**A target substitution energy among chlorine-doped crystals**

One candidate at a time, the substitution energy of 10 chlorine-doped crystals is calculated with PET-OMAD-S in UPET until one comes to 1.60 eV within 0.07 eV.

The table sets out the distance to the site's neighbours of every candidate, as known from earlier calculations.

```
candidate	crystal structure	defect	mean distance to neighbours (Å)
Mg2Zn3Te5	R3m	Cl-doped, cell of 40 atoms	2.7600
ZnHgS2	P6_3mc	Cl-doped, cell of 32 atoms	2.7369
Ag2HgSnSe2S2	C2	Cl-doped, cell of 32 atoms	2.9791
Cd3HgTe3Se	R3m	Cl-doped, cell of 32 atoms	3.0012
Zr3TiC4	Pm-3m	Cl-doped, cell of 32 atoms	2.4600
InAgSe2	R-3m	Cl-doped, cell of 52 atoms	2.8833
Cu2S	I4_1/amd	Cl-doped, +0.75% biaxial strain in the (001) plane, cell of 24 atoms	2.3631
TiVRuC	P-3m1	Cl-doped, cell of 32 atoms	2.2304
Sc2SeO2	I4/mmm	Cl-doped, cell of 25 atoms	3.3057
In2PTe	R-3m	Cl-doped, cell of 28 atoms	3.0185
```

For chlorine-doped crystals, earlier data link a larger distance to the site's neighbours to a lower substitution energy in most cases, and this steers the selection. The first candidate is Cl-doped InAgSe2, with a substitution energy of -0.76 eV. The last result is too low, so a crystal with a smaller distance to the site's neighbours comes next: Cl-doped Cu2S, at 2.3631 Å. It gives 0.90 eV. That is too low. The next candidate has a smaller distance to the site's neighbours: Cl-doped TiVRuC (2.2304 Å), which gives 1.61 eV. The result is close enough to the target, and the search among crystals stops here.